## Crystals of space group P6/mmm: matching a target density

Which of 12 crystals of space group P6/mmm has a density of 9.98 g/cm³, within 0.20 g/cm³? Each candidate is calculated in turn. The calculations use PBE in VASP.

Each candidate's mean atomic mass is given in the following table.

```
candidate  mean atomic mass (u)
K2Ge                      50.28
Ca3Bi                     82.30
Si3F4                     22.89
LiTbH4                    28.32
Sr2W                     119.69
Fe2PbO                    83.72
RhGe2                     82.72
TiPb2                    154.09
SiC2F                     17.78
GaInO                     66.85
NdMo                     120.09
Sr2In                     96.69
```

Earlier results for crystals of space group P6/mmm show a trend. Those with a higher mean atomic mass mostly have a higher density. This guides the choice. The rule applies only to crystals of space group P6/mmm.

The opening candidate is SiC2F, with a result of 2.85 g/cm³. The result is too low. Next comes NdMo, with a higher mean atomic mass of 120.09 u. Its value is 6.37 g/cm³. The result is below the target. So a crystal with a higher mean atomic mass comes next: TiPb2, at 154.09 u. It yields 9.88 g/cm³. That is the crystal looked for. No further candidates are needed.